Identifying a crystal with a specified work function among films that contain magnesium

Calculations with PBE in VASP 6.6.1 were used to find which of 13 films that contain magnesium has a work function of 2.98 eV, within 0.06 eV. We calculated one candidate at a time.

Previous calculations give the mean nearest-neighbour distance of all candidates. They are summarised in the table that follows.

```
candidate,crystal structure,film,mean nearest-neighbour distance (Å)
MgAu(110),CsCl type,18.7 Å,2.839
CaMgPd2(110),–,"9 Å, Ca at the surface",2.752
MgCuSn(110),half-Heusler,4.4 Å,2.633
Li5Mg6Al9(100),–,"10 Å, Mg at the surface",2.799
MgZrN2(10-10),R-3m,5.6 Å,2.011
MgFeB4(11-20),P6/mmm,6.0 Å,1.904
Mg2ZnAl3(11-20),–,"9 Å, Zn at the surface",2.792
Mg5Au(10-10),R32,4.6 Å,2.798
MgPd(110),CsCl type,11.3 Å,2.719
Mg3Au(0001),P6_3/mmc,4.3 Å,2.768
La9Mg2In(111),–,"9 Å, Mg at the surface",3.465
Mg3Cd(0001),P6_3/mmc,10.2 Å,3.138
Mg5Ni2O7(110),–,"10 Å, Ni at the surface",2.057
```

In earlier results for films that contain magnesium, crystals whose mean nearest-neighbour distance is larger mostly have a smaller work function. We rely on this trend when selecting candidates.

The first calculation, for MgCuSn(110), gave 4.14 eV. To lower the result, the next candidate needed a larger mean nearest-neighbour distance. La9Mg2In(111), with 3.465 Å, gave 3.00 eV. It is therefore the crystal that was looked for. The search required two runs.